The question addressed here is which of 13 sheets that contain sulfur has a minimum direct gap of 1.220 eV, within 0.030 eV. The minimum direct gap is calculated for one candidate at a time with LDA in GPAW.

The mean nearest-neighbour distances of the candidates are known from previous calculations and are given below.

```
candidate                        form  mean nearest-neighbour distance (Å)
BiAsTe2S                 single layer                                2.788
MoTeS                        2 layers                                2.489
GeSb2Te2S2               single layer                                2.746
In2SeS      parallel, S over a hollow                                2.554
Pt3Se5S                  single layer                                2.440
GeSnS2                   single layer                                2.448
Sn2SeS                   single layer                                2.611
ZrSn2S6                  single layer                                2.534
Al4Te2SeS                single layer                                2.439
HfS2                         5 layers                                2.512
HfSn2Se5S                single layer                                2.614
GaSbTe2S                 single layer                                2.716
Zr2PtSnS8                single layer                                2.438
```

Prior results for sheets that contain sulfur suggest that the minimum direct gap is mostly smaller where the mean nearest-neighbour distance is larger, and the search makes use of this relation.

The first candidate is GeSb2Te2S2, and its minimum direct gap comes out at 0.350 eV. As the result is too low, GeSnS2 is chosen next, its mean nearest-neighbour distance of 2.448 Å being smaller. It produces 1.391 eV. Joining the last two results by a straight line indicates a mean nearest-neighbour distance of roughly 2.497 Å for the target. The nearest remaining candidate is MoTeS (2.489 Å), which gives 1.440 eV. Against the expectation from the rule of thumb, MoTeS gives a value further from the target. The mean nearest-neighbour distance is therefore not the sole factor, and the search proceeds. As the result is too high, In2SeS is chosen next, its mean nearest-neighbour distance of 2.554 Å being larger. It produces 1.237 eV. The value lies within the tolerance of the target, and the crystal sought has been identified after four runs.